**Strain along the line at right angles to a shortest lattice vector under uniaxial stress needed to reach a target minimum direct gap in W2Se3S (single layer)**

Using PW91 in GPAW, we determine at which strain along the line at right angles to a shortest lattice vector under uniaxial stress the minimum direct gap of W2Se3S (single layer) comes to 1.43 eV, within 0.01 eV. The crystal structures were relaxed beforehand with r2SCAN, a different method from the one used for the values here. Calculations are available only at the following settings: 0, +1, +2 and +3 %.

The search starts at 0 %, and the value there is 1.58 eV.

The search began at one boundary of the settings, where the value proved too high. Moving to the only side left, it tries +2 % and finds 1.48 eV.

From the last two runs, a linear estimate places the target at roughly +3.0 %. The next run is at +3 %, the closest available setting, and yields 1.43 eV.

The value is within the tolerance, which completes the search after three runs.